### Selecting one of the crystals of space group I4/m by its effective hole mass

Goal: an effective hole mass of 1.247 mₑ, within 0.050 mₑ. Candidates: 11 crystals of space group I4/m. Method: PBEsol in Quantum ESPRESSO 7.5, one candidate per run. Earlier calculations give the band gap of each candidate:

```json
[
  {"candidate": "TaInPb2O6", "band gap (eV)": 2.246},
  {"candidate": "CsScTl2F6", "band gap (eV)": 3.997},
  {"candidate": "ZrTiPb2O6", "band gap (eV)": 2.061},
  {"candidate": "La2AlGaO6", "band gap (eV)": 3.492},
  {"candidate": "Ba2WPbO6", "band gap (eV)": 1.970},
  {"candidate": "B2Te5", "band gap (eV)": 0.602},
  {"candidate": "YAl4N5", "band gap (eV)": 2.362},
  {"candidate": "In2Te5", "band gap (eV)": 0.700},
  {"candidate": "SrTiO3", "band gap (eV)": 2.953},
  {"candidate": "Ga2Te5", "band gap (eV)": 0.709},
  {"candidate": "Sc4InN5", "band gap (eV)": 0.933}
]
```

Earlier results for crystals of space group I4/m give a useful rule. A larger band gap mostly comes with a larger effective hole mass. So the band gap guides the choice.

We calculate YAl4N5 first. It gives 0.467 mₑ. Since the result is too low, we choose a crystal with a larger band gap. This is CsScTl2F6, at 3.997 eV. Its result is 1.435 mₑ. From a straight line through the two most recent points, a band gap of about 3.679 eV is expected to meet the target. Among those left, La2AlGaO6 (3.492 eV) is nearest, and its result is 1.218 mₑ. So this is the crystal we were looking for.